At which share of Sc replaced by Al does the lattice parameter a of YSc5N6 (P2/m) come to 5.44 Å, within 0.02 Å? To answer this, PBE calculations are run in VASP at several settings. Calculations are possible at 0, 40, 60, 80 and 100 %. Settings in between these values are not covered.

A first run is made at 100 %. It gives 5.21 Å.

Because the first run was made at an extreme setting and came out too low, every remaining choice lies on one side of it. The workflow therefore moves to 80 %, and this run returns 5.43 Å.

That is close enough to the target of 5.44 Å, and the search stops after two runs.